**Films that contain sulfur screened for a wanted electron affinity**

Among 10 films that contain sulfur, we looked for an electron affinity of 3.4 eV, within 0.1 eV. The electron affinity was computed with PBEsol in GPAW for one candidate at a time. All structures were first relaxed with PBE.

Earlier calculations provide the band gap for all candidates. The table lists them.

| candidate | crystal structure | film | band gap (eV) |
|---|---|---|---|
| In2SeS(100) | Pmn2_1 | 8.2 Å | 1.260 |
| BeCd2Se2S(010) | Imm2 | 18.4 Å | 1.195 |
| Pb3SeS2(110) | I4/mmm | 12.2 Å | 1.108 |
| MgS(001) | rock salt | 15.7 Å | 2.734 |
| Zn2SeS(010) | Pmc2_1 | 20.5 Å | 1.524 |
| Zn4TeS3(10-10) | – | 13 Å, Te at the surface | 0.730 |
| Zn4TeSe2S(11-20) | P3m1 | 4.1 Å | 2.971 |
| AuPS4(100) | I-4 | 16.4 Å | 0.191 |
| Zn3TeSeS(11-20) | P3m1 | 4.1 Å | 2.741 |
| CaBe2CS(11-20) | P3m1 | 5.1 Å | 1.233 |

Earlier results for films that contain sulfur show that those with a larger band gap mostly have a smaller electron affinity. We used this to guide the choice.

The first calculation, for Zn4TeS3(10-10), gives 3.8 eV. The result exceeds the target. Pb3SeS2(110), with its larger band gap of 1.108 eV, gives 3.4 eV. This crystal meets the target of 3.4 eV, and the search ends.